### Screening crystals that contain carbon by their density

Our question is which of 16 crystals that contain carbon has a density equal to 13.4 g/cm³, within a tolerance of 0.4 g/cm³. We answer it by calculating one candidate at a time, with SevenNet-l3i5 in SevenNet.

Before we begin, we collect the known values of mean atomic mass for all candidates in a table.

\begin{tabular}{lr}
\hline
candidate & mean atomic mass (u) \\
\hline
HfV2C3 (P-3m1) & 52.7 \\
SiCO4 (P321) & 17.3 \\
TaWC2 (P-6m2) & 97.2 \\
Zr4TaV3C4N4 (P3m1) & 50.2 \\
Y3CF5 (P-62m) & 41.5 \\
CaGaC (P4/nmm) & 40.6 \\
Hf2TiNb2C5 (R3m) & 65.1 \\
HfNbAlC (P6\_3mc) & 77.6 \\
ZrNbSiC (R3m) & 56.1 \\
Y3AlC (Pm-3m) & 61.1 \\
Ti2CN (P4/mmm) & 30.4 \\
Hf5C2N3 (R-3m) & 95.8 \\
Si2Ge2PbC (P3m1) & 70.1 \\
Si2CSO (Cc) & 23.2 \\
Si6SnC5 (P31m) & 28.9 \\
ZrSiC2 (R3m) & 35.8 \\
\hline
\end{tabular}

Among crystals that contain carbon, a higher mean atomic mass has mostly gone together with a higher density in earlier results. This helps us decide which candidate to try next.

For the first run we choose Hf2TiNb2C5, and obtain 9.3 g/cm³. This is too low, so we next choose a crystal with a higher mean atomic mass: Hf5C2N3, whose mean atomic mass is 95.8 u. It gives 13.2 g/cm³. This crystal meets the target within the tolerance, which concludes the search.